The goal is the pressure at which TiAlCu2 (Heusler) has a mean nearest-neighbour distance of 2.5345 Å, to within 0.0030 Å. Each run uses LDA in CP2K. The available settings are 0, 4, 8 and 16 GPa. No others can be computed.

A first calculation at 16 GPa gives 2.4840 Å. Current value: too low. Because pressure usually brings the atoms closer together, we move to 4 GPa. Result: 2.5338 Å. This meets the target, 2.5345 Å, within the tolerance. The search took two runs.